The search covers 11 crystals that contain cadmium. The goal is a maximum zone-centre phonon frequency without LO shift of 341 cm⁻¹ within 8 cm⁻¹, calculated for each candidate in turn with Stillinger-Weber in LAMMPS.

The table below lists the bulk modulus of each candidate, taken from earlier calculations.

<table>
<tr><th>candidate</th><th>bulk modulus (GPa)</th></tr>
<tr><td>Zn3Cd2Te2S3 (R3m)</td><td>80.5</td></tr>
<tr><td>Cd2TeS (P-4m2)</td><td>48.9</td></tr>
<tr><td>CdHg2Te3 (P3m1)</td><td>42.4</td></tr>
<tr><td>Zn3CdS4 (P3m1)</td><td>81.0</td></tr>
<tr><td>Zn2CdHg3Te6 (P3m1)</td><td>46.4</td></tr>
<tr><td>CdHgS2 (P-4m2)</td><td>64.7</td></tr>
<tr><td>Cd2Hg2Te2SeS (Pmm2)</td><td>48.1</td></tr>
<tr><td>Zn5CdTe5S (P3m1)</td><td>57.2</td></tr>
<tr><td>Cd6HgTe6Se (Cm)</td><td>44.0</td></tr>
<tr><td>Cd5Hg2S7 (R3m)</td><td>63.1</td></tr>
<tr><td>Cd5Te2Se2S (R3m)</td><td>48.7</td></tr>
</table>

For crystals that contain cadmium, previous calculations show that bulk modulus and maximum zone-centre phonon frequency without LO shift mostly rise together. A higher bulk modulus thus points to a higher maximum zone-centre phonon frequency without LO shift, and we choose accordingly. First you compute Cd5Hg2S7 and get 380 cm⁻¹. The value is too high. Next is Cd2TeS, whose bulk modulus of 48.9 GPa is lower, and the result is 362 cm⁻¹. That is too high, so the next candidate has a lower bulk modulus: Zn2CdHg3Te6, with 46.4 GPa. It gives 263 cm⁻¹. A straight line through the two latest results reaches the target at a bulk modulus of about 48.4 GPa. The best match left is Cd2Hg2Te2SeS (48.1 GPa), and it yields 336 cm⁻¹. That matches the target of 341 cm⁻¹, and the search ends after four runs.